### Searching among crystals with the zinc-blende structure for a given transverse speed of sound

We are given 13 crystals with the zinc-blende structure and wish to find one whose transverse speed of sound lies within 0.2 km/s of 2.5 km/s. The transverse speed of sound is computed for a single candidate at a time, with PBEsol+D3 in SIESTA.

We begin with the mean nearest-neighbour distance of each candidate, known from previous calculations and set out below.

| candidate | mean nearest-neighbour distance (Å) |
|---|---|
| GaP | 2.358 |
| ZnS | 2.316 |
| InAs | 2.631 |
| GaSb | 2.648 |
| AlN | 1.892 |
| InP | 2.547 |
| GaAs | 2.452 |
| AlP | 2.369 |
| InSb | 2.819 |
| GaN | 1.947 |
| BP | 1.965 |
| MgO | 1.988 |
| ZnO | 1.966 |

Among crystals with the zinc-blende structure, a larger mean nearest-neighbour distance has mostly gone with a lower transverse speed of sound in earlier results, and this guides which candidate to try.

We begin with AlN, and its transverse speed of sound is found to be 6.0 km/s. Since the value is too high, we choose InP, with a larger mean nearest-neighbour distance of 2.547 Å, and obtain 2.6 km/s. That matches the target of 2.5 km/s, so this crystal is the one sought.